The question here is which of 10 crystals of space group Amm2 that contain nickel has a maximum atomic spin moment of 2.188 μB, within 0.060 μB. The maximum atomic spin moment is calculated for one candidate at a time with PBEsol in Quantum ESPRESSO. Values of the volume per atom, known from earlier calculations, are collected below for all candidates.

| candidate | volume per atom (Å³) |
|---|---|
| MnFeNi3Pd3 | 12.53 |
| MnNi | 10.79 |
| Mn3Ni2AgP3 | 11.98 |
| Fe2Co2NiPt | 11.58 |
| FeNi2MoP2 | 11.39 |
| MnNi2Pd3Ge3 | 13.73 |
| Co2NiPt | 11.67 |
| Fe3CoNiPd | 11.62 |
| Mn2NiPd3Ge3 | 13.95 |
| CoNi2Pd3 | 12.78 |

Earlier results for crystals of space group Amm2 that contain nickel show that those with a larger volume per atom mostly have a larger maximum atomic spin moment. This guides the choice among the candidates.

With MnNi2Pd3Ge3 as the first candidate, the result is 3.568 μB.

Too high a result points to a smaller volume per atom, and Co2NiPt, at 11.67 Å³, is calculated next, yielding 1.894 μB.

Linear estimation from the last two results gives a volume per atom of about 12.03 Å³. Of the remaining crystals, Mn3Ni2AgP3, at 11.98 Å³, lies nearest, and it yields 2.211 μB.

With this result inside the tolerance, the search among crystals ends after three runs.